Among 8 crystals of space group R3m that contain nitrogen, the question is which has a c-axis product of resistivity and mean free path of 20.36 ×10⁻¹⁶ Ω m², within 0.50 ×10⁻¹⁶ Ω m². To answer it, candidates are calculated in turn with PBE in VASP. Previous calculations provide the Fermi velocity of each candidate. They are listed in the table below.

| candidate | mean Fermi velocity (×10⁵ m/s) |
|---|---|
| TaMoN | 3.9 |
| TaNbCN | 7.7 |
| HfNbCN | 6.5 |
| TiCrCN | 2.8 |
| NbCrCN | 4.0 |
| TiNbCN | 6.1 |
| TiMoN | 3.7 |
| ZrNbCN | 6.5 |

To choose among the candidates, we use what earlier results for crystals of space group R3m that contain nitrogen show: a higher Fermi velocity mostly comes with a larger c-axis product of resistivity and mean free path. We begin with TiMoN. Its c-axis product of resistivity and mean free path comes out as 11.33 ×10⁻¹⁶ Ω m². Since the result lies below the target, we turn to a crystal with a higher Fermi velocity. This is HfNbCN, at 6.5 ×10⁵ m/s, and it gives 14.27 ×10⁻¹⁶ Ω m². The value is too low. A higher Fermi velocity should help, so TaNbCN (7.7 ×10⁵ m/s) is next. Its result is 20.65 ×10⁻¹⁶ Ω m². The search ends with this crystal, after three runs.